## Computational search for a given mean nearest-neighbour distance in crystals that contain beryllium

Among 11 crystals that contain beryllium, one with a mean nearest-neighbour distance of 1.639 Å, within 0.030 Å, is sought. The mean nearest-neighbour distance is calculated for one candidate at a time at the CHGNet 0.3.0 level with the chgnet package.

The table below lists the previously known mean atomic mass of each candidate.

| candidate | structure | mean atomic mass (u) |
|---|---|---|
| BeTe | zinc blende | 68.3 |
| BeSe | zinc blende | 44.0 |
| BeTeO4 | I-4 | 33.4 |
| BeS | zinc blende | 20.5 |
| TaBe12 | I4/mmm | 22.2 |
| Na2Be2O3 | P2_1/c | 16.0 |
| Be5Pd | F-43m | 25.2 |
| MgZn2Be2O5 | Cm | 25.3 |
| Be12Pt | I4/mmm | 23.3 |
| BeO | zinc blende | 12.5 |
| Zn2BeTeSe2 | P3m1 | 70.9 |

The choice of candidates is guided by earlier results for crystals that contain beryllium, in which those with a higher mean atomic mass mostly show a larger mean nearest-neighbour distance. The search begins with Be5Pd, for which a mean nearest-neighbour distance of 2.244 Å is calculated. The value exceeds the target, so a candidate with a lower mean atomic mass is chosen. For BeO (12.5 u), 1.657 Å is obtained. This result is within the tolerance, so this crystal was identified as the one sought.